Our question is which of 9 crystals of space group Pmm2 that contain germanium has a density equal to 6.9 g/cm³, within a tolerance of 0.2 g/cm³. We answer it by calculating one candidate at a time, with LDA in VASP. The table below gives the mean atomic mass of each candidate, which is known in advance.

| candidate | mean atomic mass (u) |
|---|---|
| ZrHfSiGe | 92.61 |
| Zr2Pt2Si3Ge | 91.19 |
| Lu4PdGe8 | 106.72 |
| ZrNbSiGe | 71.21 |
| Si11Ge | 31.80 |
| VWGe2 | 95.01 |
| Zr2TiGeO8 | 35.91 |
| Ge2SnAs | 84.72 |
| SiGe | 50.36 |

For crystals of space group Pmm2 that contain germanium, earlier results suggest a simple rule: where the mean atomic mass is higher, the density is mostly higher as well. We let this rule guide the search.

1. For the first run we choose ZrHfSiGe, and obtain 8.7 g/cm³.
2. Because this is too high, the next run is for ZrNbSiGe, a crystal with a lower mean atomic mass (71.21 u). It yields 7.0 g/cm³.

Its value matches the target of 6.9 g/cm³ within the tolerance, so this crystal is the one we sought.